**A search over the pressure for a target lattice parameter c of GaCuO2 (R-3m)**

I ask at which pressure the lattice parameter c of GaCuO2 (R-3m) reaches 17.109 Å, within 0.006 Å, and answer this with PBEsol+D3 calculations in SIESTA. I could only run calculations at 0, 2.5, 5, 7.5 and 10 GPa, so the answer is restricted to these settings.

I start at 2.5 GPa and obtain 17.201 Å.

At this point my result was too high. It is known that pressure usually shortens the lattice parameters, so the next setting I chose was 5 GPa, and it yielded 17.167 Å.

Following a straight line through the last two runs, the target should lie near 9.3 GPa. The nearest available setting, 10 GPa, gives 17.107 Å.

This matches the target of 17.109 Å within the tolerance, so I stopped the search after three runs.